This search goes through 8 crystals that contain zirconium to find one with a density of states near the Fermi level of 0.33 states/eV per atom, within 0.02 states/eV per atom. The density of states near the Fermi level is calculated with LDA+SOC in GPAW 26.7.0, one candidate at a time. Before these calculations, the crystal structures had been relaxed with PBE.

As a starting point, the known mean atomic mass of every candidate is listed in the table below.

| candidate | structure | mean atomic mass (u) |
|---|---|---|
| ZrRu3C | Pm-3m | 81.29 |
| Zr2CuOs | P4/mmm | 109.06 |
| Lu2Zr3Al3 | Amm2 | 88.07 |
| Zr2TaNbN4 | P-6m2 | 64.04 |
| ZrHfMo4 | F-43m | 108.92 |
| ZrC | rock salt | 51.62 |
| Y2Zr3Al3 | Amm2 | 66.55 |
| ZrN | rock salt | 52.62 |

Here a trend helps: among crystals that contain zirconium, a higher mean atomic mass mostly goes with a higher density of states near the Fermi level, according to earlier results. This guides which candidate to try next.

First on the list is ZrC, which gives a density of states near the Fermi level of 0.15 states/eV per atom. Because the result is too low, we choose Y2Zr3Al3, whose mean atomic mass of 66.55 u is higher. Its result is 0.86 states/eV per atom. Next, we draw a straight line through the last two results. It meets the target near a mean atomic mass of 55.41 u, so we take ZrN, the closest remaining candidate at 52.62 u, and get 0.34 states/eV per atom. Here we have found the crystal we wanted, after three runs.